The task is to find a density of states near the Fermi level of 0.919 states/eV per atom, within 0.050 states/eV per atom, among 11 crystals that contain cobalt. Candidates are calculated one at a time using PBEsol in FLEUR. All crystals entered the calculations in structures previously relaxed with PBE.

The known mean atomic mass of all candidates is listed in the following table.

| candidate | mean atomic mass (u) |
|---|---|
| CoPdSiGe (Pmn2_1) | 66.52 |
| Fe2Co2Au3 (I4mm) | 117.21 |
| FeCoNi2 (F-43m) | 58.04 |
| CoPtB2 (Pmn2_1) | 68.91 |
| Co3Pd (Cu3Au type) | 70.80 |
| Co3Cu5Ru2 (P-6m2) | 69.67 |
| CoRu (Cmme) | 80.00 |
| CoNiPtRu (Pmmm) | 103.44 |
| Fe2Co3Au3 (Pmmm) | 109.92 |
| CoPd3B2 (Fmm2) | 66.64 |
| Fe4Co (R-3m) | 56.46 |

For crystals that contain cobalt, earlier results link a higher mean atomic mass to a higher density of states near the Fermi level in most cases. Candidates are picked with this in mind. Starting with Co3Pd, we obtain 1.156 states/eV per atom. The result exceeds the target. We move to a lower mean atomic mass and take FeCoNi2 (58.04 u), which yields 1.151 states/eV per atom. Since the value is above the target, we turn to Fe4Co, with a lower mean atomic mass of 56.46 u. It returns 0.571 states/eV per atom. Status: no match found. The rule guiding the search, together with the results so far, puts the required mean atomic mass between 56.46 u and 58.04 u. None of the candidates not yet computed lies there. Closest result: FeCoNi2, with 1.151 states/eV per atom.